The search here runs through 8 crystals of the CsCl type that contain cobalt, looking for a maximum zone-centre phonon frequency without LO shift of 242.3 cm⁻¹ within 5.0 cm⁻¹. Each candidate is calculated in turn with PBEsol, using the unnamed code.

Earlier calculations already give the volume per atom of each candidate, as the table shows.

```
candidate	volume per atom (Å³)
AlCo	11.245
FeCo	10.983
CoSi	10.429
GaCo	11.451
CoPt	13.100
CoRu	12.024
CoB	7.416
TiCo	12.733
```

Earlier results for crystals of the CsCl type that contain cobalt show that those with a larger volume per atom mostly have a lower maximum zone-centre phonon frequency without LO shift, which helps guide the choice.

1. A calculation for TiCo opens the search and yields 235.4 cm⁻¹.
2. Below the target, then. Next in line is GaCo, chosen for its smaller volume per atom of 11.451 Å³, and it gives 243.6 cm⁻¹.

This is the crystal the search was looking for, found after two runs.